## Search over biaxial strain in the (001) plane for a target density of SnO2 (rutile)

Search over biaxial strain in the (001) plane for SnO2 (rutile). Target density: 6.323 g/cm³ within 0.030 g/cm³. Each run is a PET-OMat-S calculation in UPET. Calculations can be done for -3, -1.5, 0, +1.5 and +3 % and for no other settings.

The search starts at 0 %, which gives 6.606 g/cm³. The result is too high. From physics, stretching a crystal usually lowers its density. That points to +1.5 % as the next setting. +1.5 % gives 6.474 g/cm³. A straight line through the last two runs reaches the target at about +3.2 %. The nearest available setting is +3 %. It gives 6.339 g/cm³. This lies within the tolerance. The search ends.